The 10 crystals of space group I-4 considered here are calculated one at a time with AM05 in SIESTA 5.4.2, until one gives a band gap of 1.6 eV within 0.1 eV. The crystal structures had previously been relaxed with PBE. The known mean atomic masses of the candidates are as follows.

\begin{tabular}{lr}
\hline
candidate & mean atomic mass (u) \\
\hline
HfNbGe2O8 & 45.4 \\
Al4GaP5 & 33.3 \\
Al4GaSb5 & 78.6 \\
Al2GaBN4 & 23.8 \\
HfGe2SnO8 & 47.5 \\
Al4GaAs5 & 55.2 \\
HfTiGe2O8 & 41.6 \\
SiO2 & 20.0 \\
Ta5Nb5Si6 & 96.1 \\
ZrHfGe2O8 & 45.2 \\
\hline
\end{tabular}

For crystals of space group I-4, earlier calculations indicate that the band gap is mostly smaller where the mean atomic mass is higher. The selection of candidates follows this trend. The first candidate is HfTiGe2O8, with a band gap of 2.6 eV. The value lies above the target, so Al4GaAs5, whose mean atomic mass of 55.2 u is higher, is calculated next, giving 1.5 eV. That result is within the tolerance, and this crystal is therefore the one sought.